Using MACE-MPA-0 in MACE 0.3.16, we determine the pressure at which Mo (bcc) attains a density of 10.32 g/cm³, to within 0.03 g/cm³. We compute this quantity only at 0, 5, 10 and 20 GPa.

The first run, at 0 GPa, gives 10.18 g/cm³. Because pressure raises the density and the present value is too low, we choose 5 GPa as the next setting. It gives 10.34 g/cm³. This run satisfies the tolerance and completes the search. The runs, interpolated, reach precisely 10.32 g/cm³ at approximately 4.38 GPa.